# Screening of crystals of four elements for a given density

Task: find which of 12 crystals of four elements has a density of 9.092 g/cm³, within 0.200 g/cm³. The density is calculated for one candidate at a time with PET-OMat-S in UPET. The table below gives the mean atomic mass of every candidate, known in advance.

```
candidate           mean atomic mass (u)
CsNaGeAs2 (Ima2)                   75.67
TiNiPtRu (P4mm)                   100.68
CsMo2BiO8 (P-3m1)                  55.15
MgMnSeO (Cm)                       43.55
La2CuPdSi4 (Amm2)                  70.02
TaNbAl10Pt4 (Cmmm)                 82.75
SnGeSiC (Pm)                       57.86
Ga2In2Te3Se (Fmm2)                103.86
Zn4Te2SeS (Amm2)                   78.47
MnFeNi5Pd (Amm2)                   63.83
Ba2CuTeO2 (P4/mmm)                 82.97
Ta2Nb2AsP3 (C2)                    89.44
```

Among crystals of four elements, a higher mean atomic mass has mostly gone with a higher density in earlier results, and the search uses this to choose the next candidate. Run 1: Ba2CuTeO2, 6.031 g/cm³. This is too low, so a crystal with a higher mean atomic mass is next: TiNiPtRu, with 100.68 u. It gives 11.901 g/cm³. Fitting a straight line to the last two results gives a mean atomic mass near 92.21 u. Ta2Nb2AsP3, with 89.44 u, is closest among those left and returns 9.026 g/cm³. This is the crystal that was looked for, and the search ends.